Among 9 crystals that contain boron, one with an effective hole mass of 0.71 mₑ, within 0.04 mₑ, is sought. The effective hole mass is calculated for one candidate after another with WC in SIESTA. The table below lists the band gap of the candidates as known from earlier calculations.

```
candidate	structure	band gap (eV)
Ba2MgB2O6	R-3m	4.8
Ba2ZnB2O6	R-3m	3.7
Al2GaB3N6	P3m1	3.5
B2SbAs	Cm	0.7
BN	wurtzite	5.1
Ba2CaB2O6	R-3m	4.4
B5Sb4As	R3m	0.8
BAs	wurtzite	1.3
LuBSe3	R-3c	1.6
```

Among crystals that contain boron, a larger effective hole mass is mostly seen where the band gap is larger, according to earlier results. This guides the selection.

1. Ba2MgB2O6 is calculated first and yields 1.20 mₑ.
2. This is too high, so a crystal with a smaller band gap is taken next: Al2GaB3N6, with 3.5 eV. It gives 0.72 mₑ.

The crystal sought is thus found after two runs.